At which biaxial strain in its plane does the electron affinity of SnSe (single layer) reach 3.83 eV, within 0.01 eV? I answered this with LDA calculations in CP2K. The only settings available for runs are 0, +1.5, +3 and +6 %.

I began with 0 % and got 3.78 eV. The next run uses +1.5 % and gives 3.83 eV. I chose it because the first run, made at the extreme setting, gave a result that was too low, so only settings on one side were left. +1.5 % gives 3.83 eV, close enough to 3.83 eV. Done after two runs.